The question here concerns Na3Bi2 (C2/c): for what strain along [100] under uniaxial stress is its density equal to 5.417 g/cm³, within 0.005 g/cm³? I address it with PBEsol, as implemented in VASP. The available data are limited to the settings -2.4, -1.2, 0, +1.2 and +2.4 %.

The first run, at +1.2 %, gives 5.393 g/cm³. It is known that stretching a crystal usually lowers its density. With the current value too low, this points me towards -1.2 %, where the result is 5.444 g/cm³.

On a linear estimate from the last two runs, the target lies at about +0.1 %. The next run was therefore at 0 %, which is as close as the settings allow, and it gives 5.418 g/cm³. This meets the target of 5.417 g/cm³: at 0 %, the value is 5.418 g/cm³. The search took three runs.